To find the strain along [111] under uniaxial stress at which MnAlCoSi (F-43m) has a volume per atom of 11.28 Å³ (within 0.01 Å³), I ran a series of PBE calculations with VASP. The calculations can only be done at -0.75, 0, +0.75 and +1.5 %, not at values in between.

Starting at 0 %, the calculation yields 11.19 Å³. Because stretching a crystal usually gives it more volume, a result that is too low points toward +0.75 %. Running that setting gives 11.24 Å³. A straight line through the last two runs reaches the target at about +1.35 %. The nearest available setting is +1.5 %, which gives 11.28 Å³. With 11.28 Å³ at +1.5 %, the target of 11.28 Å³ is reached within tolerance, which took three runs.